Finding a crystal with a chosen band gap among crystals of space group P31m

We search 12 crystals of space group P31m for one with a band gap of 3.5 eV, allowing 0.1 eV either way. Each candidate is calculated on its own, with LAK in VASP. Before we start, it helps to look at the volume per atom of each candidate. These values come from earlier calculations:

```json
[
  {"candidate": "Sc6AsN5", "volume per atom (Å³)": 16.37},
  {"candidate": "Al2GaB3N6", "volume per atom (Å³)": 8.48},
  {"candidate": "Al3Ga2InN6", "volume per atom (Å³)": 11.77},
  {"candidate": "Al3Ga2InP6", "volume per atom (Å³)": 21.74},
  {"candidate": "ScAl2Ga3N6", "volume per atom (Å³)": 11.75},
  {"candidate": "Al2Ga3InN6", "volume per atom (Å³)": 11.92},
  {"candidate": "Mg3Cd3Se5S", "volume per atom (Å³)": 27.80},
  {"candidate": "Al6AsN5", "volume per atom (Å³)": 12.02},
  {"candidate": "Mg3Cd3SeS5", "volume per atom (Å³)": 25.22},
  {"candidate": "ScAl2In3N6", "volume per atom (Å³)": 13.90},
  {"candidate": "Ga3B2SbAs3N3", "volume per atom (Å³)": 15.53},
  {"candidate": "Li2Al3AgTe6", "volume per atom (Å³)": 27.87}
]
```

For crystals of space group P31m, a larger volume per atom mostly goes with a smaller band gap, as earlier results show. That helps us decide which candidate to try.

1. We begin with Al3Ga2InP6, and the result is 2.2 eV.
2. We are below the target, which points to a smaller volume per atom. The next candidate is Ga3B2SbAs3N3, with a volume per atom of 15.53 Å³, and it gives 0.0 eV.
3. This time the rule of thumb did not work: the result for Ga3B2SbAs3N3 moved away from the target. Other things besides the volume per atom matter, and the search goes on. We are below the target, which points to a smaller volume per atom. The next candidate is Al2GaB3N6, with a volume per atom of 8.48 Å³, and it gives 4.9 eV.
4. A linear estimate based on the last two results points to a volume per atom of about 10.49 Å³. We pick ScAl2Ga3N6, whose volume per atom of 11.75 Å³ is nearest among the remaining crystals, and get 3.5 eV.

So this is the crystal we were looking for, and the search stops here after four runs.